The question is which of 13 crystals of space group I-4m2 has a Debye temperature of 181.85 K, within 10.00 K. The Debye temperature is calculated with PBEsol in ABINIT, one candidate after the other. Earlier calculations give the volume per atom of every candidate. The values are listed below.

\begin{tabular}{lr}
\hline
candidate & volume per atom (Å³) \\
\hline
AlGa2P2N & 16.96 \\
AlGa2SbP2 & 22.79 \\
MgZn2Se2S & 22.43 \\
Zn2HgTe3 & 30.01 \\
Zn2HgSe2S & 23.22 \\
Zn2CdS3 & 20.91 \\
Be2CdS3 & 17.21 \\
AlGa2AsP2 & 21.05 \\
B3PN2 & 7.60 \\
Zn2CdSe2S & 23.01 \\
In2BP3 & 20.08 \\
Ga2InN3 & 12.67 \\
HfGeO4 & 12.22 \\
\hline
\end{tabular}

Among crystals of space group I-4m2, a larger volume per atom mostly goes with a lower Debye temperature. Earlier results show this, and the search uses it. Candidate 1 is B3PN2, with a result of 1451.70 K. The result is above the target. Next is Zn2HgTe3, whose volume per atom is larger, at 30.01 Å³. It gives 186.40 K. This crystal is the match. The search took two runs.